## The volume per atom of TiC (rock salt) as a function of pressure

The aim is to find the pressure that brings the volume per atom of TiC (rock salt) to 9.60 Å³, within 0.02 Å³. Each run is a GFN1-xTB calculation in tblite 0.8.0. For reference, the available settings are 0, 3, 6 and 9 GPa, and no others.

We begin at 9 GPa, which gives 9.50 Å³. So far the result is too low, and pressure lowers the volume per atom. The search therefore continues with 6 GPa, and the value becomes 9.59 Å³. The result meets the target within the tolerance, which ends the search after two runs.